# The pressure at which MgCu3S4 (P4mm) attains a prescribed mean nearest-neighbour distance

Calculations with PBE in VASP are used to find the pressure at which the mean nearest-neighbour distance of MgCu3S4 (P4mm) matches 2.3058 Å, with a tolerance of 0.0030 Å. Runs were possible at 0, 4, 8, 12 and 16 GPa only, and the discussion below is confined to these settings.

A first run is made at 8 GPa, yielding 2.3211 Å.

At 12 GPa, the calculation gives 2.3075 Å. This setting was selected because the preceding value was too high and because pressure usually brings the atoms closer together.

This is sufficiently close to the target value of 2.3058 Å, and the search ends here.